The aim here is to find the strain along [010] under uniaxial stress at which the volume per atom of ZrHf3N4 (Imm2) reaches 11.79 Å³, within 0.01 Å³. Calculations with PBE in SIESTA provide the answer. Runs are available at -2, -1, 0, +1 and +2 % and at no other settings.

The first run, at 0 %, gives 11.92 Å³.

So far the result is too high. Physics offers a guide here: stretching a crystal usually gives it more volume. Following that hint, the next run uses −2 % and yields 11.77 Å³.

The target lies between the results at −2 % and 0 %, so the next run is made at −1 %, which falls between the two. It gives 11.84 Å³.

No available setting delivers the target of 11.79 Å³ within the tolerance. It lies between the results of the neighbouring settings −2 % and −1 %, of which −2 % is closer at 11.77 Å³. Drawing a straight line between those two results suggests the target would be met at around −1.7 %.